For CoNiTe2 (P-3m1), we vary the strain along [0001] under uniaxial stress and calculate the Fermi velocity with PBE in Quantum ESPRESSO until it meets 3.17 ×10⁵ m/s, within 0.01 ×10⁵ m/s. For this question, the workflow performs runs at -2, -1, 0, +1 and +2 % and at no intermediate setting.

We start at 0 % and obtain 3.26 ×10⁵ m/s.

Too high, and with only one run the right direction is unclear, so we probe -1 %, which returns 3.31 ×10⁵ m/s.

A straight line through the two latest results meets the target near +1.8 %, so the next run uses +2 % and returns 3.17 ×10⁵ m/s.

This value falls within the tolerance, and the search concludes.